Among 11 crystals of four elements, we look for an effective hole mass of 0.565 mₑ. Anything within 0.070 mₑ will do. The effective hole mass comes from PBE+D3(BJ) calculations in the unnamed plane-wave code, done for one candidate after another.

We already know the band gap of every candidate from earlier calculations. Here they are.

```
candidate           band gap (eV)
HfTi2GeO8 (Pmm2)             2.32
W3MoS4O4 (Cm)                0.76
GaIn3TeSe3 (Cm)              0.31
LaBiI2O2 (P4mm)              1.65
Hf2Sn2Se3S5 (Cm)             0.77
Nb2SeS3Br4 (Cm)              1.10
As2SeSCl2 (P2_1/m)           1.28
Al2GaIn3Se6 (Cm)             1.03
GaInTeSe (Cm)                0.31
SrHgPBr (Pmm2)               0.47
AlGa2In3Se6 (Cm)             0.95
```

For crystals of four elements, past results show a trend. When the band gap is larger, the effective hole mass is mostly larger as well. We let this guide the search.

The first candidate is As2SeSCl2. Its effective hole mass comes out at 1.123 mₑ.

Too high, so the next pick has a smaller band gap. That is Hf2Sn2Se3S5, at 0.77 eV, and it comes out at 0.599 mₑ.

We have found the crystal we were looking for. The search is over.